Task: find which of 10 crystals that contain barium had a formation energy of -1.808 eV/atom, within 0.100 eV/atom. The formation energy was calculated with MACE-MPA-0 in MACE, one candidate at a time. The volume per atom of each candidate was already known from earlier calculations:

```
candidate    structure  volume per atom (Å³)
BaSn3Pb2O9      P4/mmm                14.210
BaMnS3        P6_3/mmc                22.066
Ba4HfNb3O12      Im-3m                14.496
Ba3HfTi2O9          Cm                13.852
BaLaBi          I4/mmm                39.919
BaSc2HfO6          R32                13.492
Ba2CdOsC6        Fm-3m                16.809
BaS          rock salt                33.752
Ba2SrSn3O9        Cmmm                14.387
BaGaBO4           Pnma                13.099
```

Among crystals that contain barium, a larger volume per atom had mostly gone with a higher formation energy in earlier results. The search was steered by this.

Started with Ba3HfTi2O9, which gave -3.321 eV/atom. To bring the value up toward the target, a larger volume per atom was tried: BaMnS3, at 22.066 Å³, which gave -1.212 eV/atom. A linear estimate gave a volume per atom of about 19.745 Å³ for the target. Among the remaining crystals, Ba2CdOsC6 (16.809 Å³) came nearest. It gave 1.598 eV/atom. Against the rule of thumb, the value for Ba2CdOsC6 moved further from the target. So the volume per atom was not the only factor, and the search continued. Since the value was too high, the next candidate needed a smaller volume per atom. BaSn3Pb2O9, at 14.210 Å³, was run and gave -1.779 eV/atom. With -1.779 eV/atom, BaSn3Pb2O9 was close enough to -1.808 eV/atom. The search ended after four runs.